The question is which of 10 films that contain strontium has an electron affinity of 1.34 eV, within 0.05 eV. I calculated the electron affinity for one candidate at a time, with PBEsol in Quantum ESPRESSO.

Earlier calculations give the band gap of each candidate. Here they are:

| candidate | crystal structure | film | band gap (eV) |
|---|---|---|---|
| SrSO3(010) | P2_1/m | 10.5 Å | 3.86 |
| Sr2HfSnO6(100) | I4/m | 5.7 Å | 2.95 |
| SrCaPdO3(001) | – | 13 Å, Ca at the surface | 0.46 |
| Sr2LiReO6(100) | I4/m | 8.3 Å | 0.57 |
| BaSrHgAs2(11-20) | P3m1 | 6.9 Å | 0.96 |
| SrHfO3(001) | Pnma | 5.7 Å | 3.29 |
| SrCa2F6(10-10) | P-3m1 | 13.6 Å | 5.79 |
| Sr2PdO3(010) | Immm | 4.0 Å | 0.63 |
| Sr2Si(010) | Pnma | 10.2 Å | 0.16 |
| SrZn2SbAs(11-20) | P3m1 | 8.7 Å | 0.72 |

For films that contain strontium, earlier results link the two properties in opposite directions. Those with a larger band gap mostly have a smaller electron affinity. I picked candidates on that basis.

I started with BaSrHgAs2(11-20), which gives 2.99 eV. That is too high. So the next candidate has a larger band gap: SrSO3(010), at 3.86 eV. It gives 2.00 eV. A straight line through the last two results puts the target at a band gap of about 5.79 eV. SrCa2F6(10-10) comes nearest among those left, at 5.79 eV. It gives 1.32 eV. This is the one. The search among the crystals stops here.